Question: at which share of Ag replaced by Pb does the lattice parameter a of Ag5HgSn2 (Pm) reach 6.64 Å, within 0.06 Å? Answered with PET-OMat-S calculations in UPET. Runs are limited to 0, 5, 10 and 20 %.

At 0 % the calculation gives 5.54 Å. First run at an extreme setting: the value is too low. All remaining settings lie on one side of it. Next is 10 %, with a result of 5.74 Å. Continuing in the same direction to 20 % gives 6.65 Å. That is near enough to 6.64 Å, so the search ends after three runs. Exactly 6.64 Å corresponds to about 19.89 %, by interpolation.